To find the share of Br replaced by I at which CaBr2 (Pnnm) has a volume per atom of 32.96 Å³ within 0.40 Å³, runs at several settings are calculated with PBEsol in VASP 6.6.1. Calculations are available only at 0, 12.5, 62.5, 75 and 100 %.

The calculation at 100 %, the first in the series, gives 39.88 Å³. The search began at the end of the range of settings, where the result came out too high. This leaves settings on one side only. With 75 % the calculation gives 38.00 Å³.

The last two runs, joined by a straight line, point to about 8 %. The nearest setting on offer is 12.5 %. It gives 32.90 Å³. Since the value is now within the tolerance, no further runs are needed. The search took three runs in all.